The task: find, among 9 crystals that contain tellurium, a crystal whose formation energy is −0.42 eV/atom, within 0.02 eV/atom. Each candidate gets its own PBEsol calculation in the unnamed plane-wave code.

The mean atomic mass is known for all candidates. The table collects it.

```
candidate	structure	mean atomic mass (u)
SrFeTeO	Cmcm	71.77
Cd5TeSe4	I-4m2	100.55
InCuTe2	P-4m2	108.39
MgZnHgTe3	Cm	112.18
MgZnTeSe	Cc	74.06
MgZn2Cd3Te6	P31m	104.82
Zn2PbTe2Se	Cm	112.02
CrWMoTeSe12	P4	87.94
Sn4TeS3	R-3m	87.33
```

Earlier results on crystals that contain tellurium point to a trend: where the mean atomic mass is higher, the formation energy is mostly higher. This trend guides the choice.

The first candidate is CrWMoTeSe12. It gives −0.02 eV/atom. That is too high, so we turn to a crystal with a lower mean atomic mass: SrFeTeO, with 71.77 u. It gives −1.13 eV/atom. That is too low, so we turn to a crystal with a higher mean atomic mass: Sn4TeS3, with 87.33 u. It gives −0.41 eV/atom. This is the crystal we are looking for, so the search stops here.